Goal: the strain along [010] under uniaxial stress at which the volume per atom of Mg3Zn5Se4S4 (Pm) reaches 22.014 Å³, within 0.010 Å³. Calculations use PBEsol in VASP 6.6.1. The available settings are -1.5, -0.75, 0, +0.75 and +1.5 %. No others can be run.

Starting point: −1.5 %. Result: 21.916 Å³.

The result is too low. From physics, stretching a crystal usually gives it more volume. That points to −0.75 % as the next setting. −0.75 % gives 21.982 Å³.

The last step went the right way but not far enough. The next run is at +0.75 %. It gives 22.104 Å³.

Bracketed by −0.75 % and +0.75 %. Next setting: 0 %, in between. Value: 22.044 Å³.

The target of 22.014 Å³ is not met by any setting. It lies between the results for −0.75 % and 0 %. Both miss the tolerance. 0 % gives the closest value, 22.044 Å³. Interpolation suggests about −0.36 %.